The aim was to find the strain along [0001] under uniaxial stress that brings the volume per atom of Ti3V2N5 (R-3m) to 8.97 Å³, within 0.01 Å³. I calculated it with PET-OMAD-S in UPET. Only the settings 0, +1, +2 and +3 % are open to calculation here.

A first calculation at 0 % gives 8.94 Å³.

The current value is too low. From physics, stretching a crystal usually gives it more volume. The next setting is therefore +2 %, and there the value is 9.00 Å³.

Taking the last two runs and joining them by a straight line gives about +1.0 % for the target. Running +1 %, the closest available, gives 8.97 Å³.

The result meets the target of 8.97 Å³ within the tolerance, so the search ends after three runs.

All runs are collected in the following table in the order in which they were carried out.

```
strain (%)  volume per atom (Å³)
0                           8.94
2                           9.00
1                           8.97
```